Here we ask which of 12 crystals that contain ruthenium comes within 0.20 Å³ of a volume per atom of 12.32 Å³. Calculations with PBEsol in SIESTA are run for one candidate after another.

For every candidate, the mean atomic mass is known in advance and listed below.

```
candidate	mean atomic mass (u)
RuSi (CsCl type)	64.58
Al3NiCuRu3 (Amm2)	63.30
RuSiO4 (Cmmm)	32.19
Ti3Ru2W (P4/mmm)	88.26
FeRu (CsCl type)	78.46
Al2Ru (P4/mmm)	51.68
RuWGe2 (Heusler)	107.54
TaRu2W (Pmmm)	141.73
TaCo2Ru (P4/mmm)	99.97
NiCu2Ru2 (Immm)	77.58
VRuO4 (Cmmm)	36.00
Ru3WO8 (P2/m)	51.25
```

Earlier results for crystals that contain ruthenium show that those with a higher mean atomic mass mostly have a larger volume per atom as well. We use this to guide the choice among the candidates. We begin with Ru3WO8, which gives 10.60 Å³. Too low. The next candidate should have a higher mean atomic mass, so we pick NiCu2Ru2, with 77.58 u, and get 12.10 Å³. Drawing a straight line through the last two results, we expect the target near a mean atomic mass of 81.44 u. The closest remaining candidate is FeRu, at 78.46 u, which gives 12.51 Å³. So this crystal is the one we were searching for, and we can stop here.